The question is which biaxial strain in the (100) plane brings the in-plane stress of Si (Cmcm) to -7.777 GPa within 0.600 GPa. It is answered by runs with spline MEAM in LAMMPS 22 Jul 2025. Runs are possible only at -3, -1.5, +1.5 and +3 %.

The search starts at +3 %. The result is 4.092 GPa. So far the value is too high. It is known that more stretching needs more tensile stress. This points to +1.5 % as the next setting. The result is 3.119 GPa. The result is still short of the target, though it moved the right way. The next run, at -1.5 %, gives -3.710 GPa. A straight line through the last two runs reaches the target near -3.3 %. The nearest available setting is -3 %, which gives -7.609 GPa. This matches the target of -7.777 GPa within the tolerance. The search stops here.

All runs are listed below in the order they were made.

| strain (%) | in-plane stress (GPa) |
|---|---|
| 3 | 4.092 |
| 1.5 | 3.119 |
| -1.5 | -3.710 |
| -3 | -7.609 |